**Identification of a crystal of prescribed ionisation energy among sheets that contain bismuth**

To find which of 10 sheets that contain bismuth has an ionisation energy of 5.339 eV within 0.050 eV, calculations with r2SCAN+rVV10 in VASP 6.6.1 were carried out candidate by candidate.

The mean nearest-neighbour distance of each candidate, as known from earlier calculations, is listed in the following table.

```
candidate                              form  mean nearest-neighbour distance (Å)
PbBi2Te4                           2 layers                               3.1330
SnBiSbTe4                          2 layers                               3.0550
Bi2Te3     turned 180°, Te over a deeper Te                               3.0993
NbSn2BiO6                      single layer                               2.0650
Bi2S3                          single layer                               2.7746
Bi2Se2S                        single layer                               2.8697
BiSbTeSe2                      single layer                               2.8991
GeBiSbTe4                          2 layers                               3.0055
AgBiP2Se6                          2 layers                               2.3270
BiSbTe2Se                      single layer                               3.0125
```

Among sheets that contain bismuth, a larger mean nearest-neighbour distance has been found in earlier results to go mostly with a lower ionisation energy, and the choice of candidates was guided accordingly. For AgBiP2Se6, the first candidate, the calculation gave 5.737 eV. As the value exceeded the target, Bi2S3, whose mean nearest-neighbour distance is larger at 2.7746 Å, was calculated next and gave 6.657 eV. Against the rule of thumb, Bi2S3 led away from the target. The mean nearest-neighbour distance is thus not the sole factor, and further candidates were considered. A crystal with a larger mean nearest-neighbour distance was needed after this high value, and PbBi2Te4, at 3.1330 Å, was calculated, giving 5.272 eV. The two most recent results, joined by a straight line, point to a mean nearest-neighbour distance of roughly 3.1157 Å. Bi2Te3, with 3.0993 Å, is the nearest remaining candidate, and its calculation gave 5.315 eV. The result matches the target of 5.339 eV, and the search among the crystals was ended.